We searched for the biaxial strain in the (001) plane that gave Hf2SiSnO8 (I-4m2) a strain normal to the plane of 0.984 %, within 0.200 %. The calculations used PBE in VASP. The answer had to come from runs at -3, -1.5, +1.5 and +3 %. Those were the only settings allowed.

A first run at -3 % came out at 2.147 %. We had a value that was too high. The physics was clear: a crystal that is stretched in a plane usually gets thinner across it. So +1.5 % came next. Its result was -0.921 %. A straight line through the last two runs reached the target at about -1.3 %. The nearest available setting was -1.5 %. It gave 1.015 %. The target was 0.984 %, and this result fell within the tolerance. The search ended.